We calculate the maximum atomic spin moment of 11 crystals of three elements one by one with PBEsol in CP2K until one reaches 3.1 μB within 0.2 μB. The following table shows the mean nearest-neighbour distance of each candidate, taken from earlier calculations.

<table>
<tr><th>candidate</th><th>mean nearest-neighbour distance (Å)</th></tr>
<tr><td>MnNi2Si (Heusler)</td><td>2.442</td></tr>
<tr><td>MnInH3 (R3m)</td><td>1.843</td></tr>
<tr><td>Cr2MoO9 (Cmmm)</td><td>1.810</td></tr>
<tr><td>SrMn7O12 (Im-3)</td><td>1.976</td></tr>
<tr><td>TiFeSb (half-Heusler)</td><td>2.570</td></tr>
<tr><td>BaCuO2 (Pmma)</td><td>2.136</td></tr>
<tr><td>Ti3WO8 (C222)</td><td>1.931</td></tr>
<tr><td>MnPdSb (half-Heusler)</td><td>2.680</td></tr>
<tr><td>Co5Si3Ge2 (P2/m)</td><td>2.389</td></tr>
<tr><td>VCr2Te4 (C2/m)</td><td>2.724</td></tr>
<tr><td>Ni2BrN (P-6m2)</td><td>2.207</td></tr>
</table>

The choice follows a trend from earlier results for crystals of three elements: where the mean nearest-neighbour distance is larger, the maximum atomic spin moment is mostly larger as well.

We begin with SrMn7O12, which gives 4.0 μB.

To bring the result down, we take a crystal with a smaller mean nearest-neighbour distance, namely Cr2MoO9 at 1.810 Å. Its result is 0.2 μB.

The last two results, joined by a straight line, point to a mean nearest-neighbour distance of about 1.937 Å. Among the candidates left, Ti3WO8 with 1.931 Å is nearest, and its result is 0.4 μB.

None of the untried candidates has a mean nearest-neighbour distance between 1.931 Å and 1.976 Å, the range in which the results so far and the search rule place the wanted crystal. The search therefore ends after three runs without finding it. The closest value belongs to SrMn7O12, at 4.0 μB.